Which of 10 crystals that contain selenium has a density of 3.249 g/cm³, within 0.100 g/cm³? To answer this, I calculated the density of one candidate after another with PBEsol in the unnamed code. The following table lists the mean atomic mass of each candidate, which was known before the search.

```
candidate           mean atomic mass (u)
InCo4AuSe8 (F-43m)                    84
MgZn4SeS4 (R3m)                       49
InAgSe2 (P-4m2)                       95
ZrTiSe4 (P-4m2)                       76
Hg2TeSe (P3m1)                       152
Sn3PbSe3S (P4/mmm)                   104
Ge4Te2SeS (P2/m)                      82
NaMgAlSe3 (C2/c)                      52
GaInSe3 (P6_3/mmc)                    84
Mg3SeS2 (Cmcm)                        36
```

Earlier results for crystals that contain selenium show that those with a higher mean atomic mass mostly have a higher density. I used this to guide the choice of the next candidate.

For the first candidate, NaMgAlSe3, the calculation gives 3.643 g/cm³. The value is above the target. Moving to a lower mean atomic mass, I calculated MgZn4SeS4, whose mean atomic mass is 49 u, and found 4.001 g/cm³. This does not follow the rule of thumb: MgZn4SeS4 lies further from the target. The mean atomic mass alone therefore does not decide the result, and I continued. To bring the result down, I turned to Mg3SeS2, which has a lower mean atomic mass of 36 u. Its result is 3.245 g/cm³. That is within the tolerance of the target, and I stopped the search at this crystal.